We have 11 crystals of space group Fm-3m that contain oxygen to choose from. We want one with a lattice parameter a of 8.317 Å, give or take 0.040 Å. Each candidate is calculated in turn with PBEsol in VASP.

The table below gives the known mean atomic mass of each candidate.

| candidate | mean atomic mass (u) |
|---|---|
| Sr2FeSeO6 | 41 |
| TiTaSn2O6 | 56 |
| TiSn2BiO6 | 59 |
| Zr3PbO4F6 | 47 |
| BaSrHf2O6 | 68 |
| Lu2TiAlO6 | 52 |
| Sr2TiCrO6 | 37 |
| K2NbSbO6 | 39 |
| Ba2HfPbO6 | 76 |
| LaNbPb2O6 | 74 |
| Sr2CuWO6 | 52 |

Earlier results for crystals of space group Fm-3m that contain oxygen show that those with a higher mean atomic mass mostly have a larger lattice parameter a. We use this to guide the choice. We begin with Lu2TiAlO6 and get 7.490 Å. The result is too low. We move to a higher mean atomic mass and take BaSrHf2O6 (68 u). It gives 8.252 Å. Draw a straight line through the last two results. It reaches the target near a mean atomic mass of 69 u. The closest remaining candidate is LaNbPb2O6 (74 u), and it gives 8.569 Å. So far the results point to a window. The wanted crystal should have its mean atomic mass between 68 u and 74 u. That follows from the data and from the rule we searched by. But no untried candidate sits in that window, so the search closes empty. Closest so far: BaSrHf2O6, with 8.252 Å.